### Biaxial strain in the (001) plane as a control parameter for the volume per atom of Ge6Te5Se (Cm)

The volume per atom of Ge6Te5Se (Cm) was calculated with UPET at the PET-OMat-S level for several values of the biaxial strain in the (001) plane, until a value of 27.985 Å³ was reached within 0.060 Å³. Runs can be performed only at the settings -2, -1, 0, +1 and +2 %, and no intermediate values are accessible.

A first run at 0 % gave 27.672 Å³. The value obtained so far was too low. Since stretching a crystal usually gives it more volume, the search moved to +1 %, which gave 27.948 Å³. The target of 27.985 Å³ is thus met within the tolerance, and the search was concluded after two runs.